For RuWO4 (Cmmm), the biaxial strain in the (001) plane is sought at which the volume per atom equals 11.25 Å³ within a tolerance of 0.02 Å³. The volume per atom is calculated with PBE using VASP 6.6.1. Calculations are available only at -2.4, -1.2, 0, +1.2 and +2.4 %.

Starting at 0 %, the calculation gives 11.11 Å³. So far the result is too low. It is known that stretching a crystal usually gives it more volume. The search therefore moves to +1.2 %, and the result there is 11.24 Å³. This result, 11.24 Å³ at +1.2 %, lies within the tolerance, and the search is concluded after two runs.